For VSiGe (F222), the question is which share of V replaced by Hf gives a lattice parameter c of 9.28 Å, within 0.03 Å. Calculations with SevenNet-0, run in SevenNet, are used to answer it. Calculations are available only at the following settings: 0, 25, 50, 75 and 100 %.

At 75 %, the starting point, the result is 9.11 Å.

This is too low, and with only one run it is not yet clear which way to go. A second run is therefore made at 100 %, giving 9.28 Å. The value is within the tolerance, which completes the search after two runs.